Out of 9 single layers, I looked for one with a work function of 5.53 eV, within 0.03 eV. Each candidate was calculated in turn using r2SCAN in the unnamed code.

For each of the candidates, the mean nearest-neighbour distance is known from previous calculations. These values are given below.

| candidate | mean nearest-neighbour distance (Å) |
|---|---|
| TaSnS4 | 2.4888 |
| TaMo3S8 | 2.4118 |
| TaNb3S8 | 2.4632 |
| Sb2Se2O | 2.5004 |
| TaNbW2S8 | 2.4243 |
| NbSnS4 | 2.5008 |
| NbSn3S8 | 2.5290 |
| TaWMo2Se8 | 2.5420 |
| VSnS4 | 2.4378 |

The choice of candidates was guided by earlier results for single layers, in which a larger mean nearest-neighbour distance is mostly accompanied by a smaller work function. For the first candidate, TaNbW2S8, the work function is 6.04 eV. As this is too high, a crystal with a larger mean nearest-neighbour distance was needed, and TaNb3S8, at 2.4632 Å, gives 6.21 eV. The result for TaNb3S8 moved away from the target, against the rule of thumb, so the mean nearest-neighbour distance is clearly not all that matters. The search continues below. Since the result is too high, I moved to NbSn3S8, whose mean nearest-neighbour distance is larger at 2.5290 Å, and this gives 5.91 eV. Since the result is too high, I moved to TaWMo2Se8, whose mean nearest-neighbour distance is larger at 2.5420 Å, and this gives 5.54 eV. Since this is within the tolerance, the search ended here with the crystal that was being looked for, having needed four runs.